At which pressure does the change in volume per atom of SnSiO4 (Pmma) reach −1.2 %, within 0.2 %? Calculations with PET-MAD-S 1.6 in UPET 0.3.1 answer this question. Only the following settings are available for the runs: 1.5, 3, 4.5 and 6 GPa.

The search begins at 4.5 GPa, which gives −3.6 %. With the value below the target and only one run so far, a second run at 1.5 GPa is needed. It yields −1.2 %. The target of −1.2 % is met within the tolerance, and no further runs are needed.